### Finding the biaxial strain in the (001) plane at which Mg5ZnO6 (C2/m) reaches a set mean nearest-neighbour distance

Problem: at which biaxial strain in the (001) plane does the mean nearest-neighbour distance of Mg5ZnO6 (C2/m) reach 2.0716 Å, within 0.0030 Å? Calculations with rigid-ion Morse in LAMMPS 22 Jul 2025 answer this. Runs can be done only at -2, -1, 0, +1 and +2 %.

To begin, 0 % is tried, giving 2.1071 Å. Next step: -1 %, chosen because the value is too high and stretching a crystal usually moves its atoms apart. This run gives 2.0900 Å. By a linear estimate from the last two runs, the target lies near -2.1 %. The closest setting available, -2 %, gives 2.0707 Å. Here the result meets the target of 2.0716 Å within the tolerance, and the search is finished.